The task is to find the biaxial strain in the (001) plane at which LiInO2 (I4_1/amd) has a density of 5.833 g/cm³, within 0.006 g/cm³. I use PET-OMAD-S in UPET 0.3.1 for the calculations. I can only run the calculations at -1.2, 0, +1.2 and +2.4 %, so the answer must be picked from these settings.

Starting at +1.2 %, I obtain 5.786 g/cm³.

With the value too low, I look at what we know: stretching a crystal usually lowers its density. This points me to -1.2 %, and that run gives 5.868 g/cm³.

A straight line through the last two runs reaches the target at about -0.2 %. The nearest setting available is 0 %, and it gives 5.831 g/cm³.

The result lies within the tolerance, so I am done after three runs.